**Which biaxial strain in the (001) plane gives La3YO6 (Pm) the band gap we want?**

At which biaxial strain in the (001) plane does the band gap of La3YO6 (Pm) reach 4.178 eV, within 0.004 eV? I answer this with r2SCAN calculations in VASP. For this exercise, runs are possible at -1.5, -1, -0.5 and 0 % only.

My first run, at 0 %, gives 4.224 eV. My first run already used a setting at one end of the range, and its value came out too high. That leaves only settings on one side, so I try -1 % next. It gives 4.178 eV. This meets the target of 4.178 eV within the tolerance, and the search stops.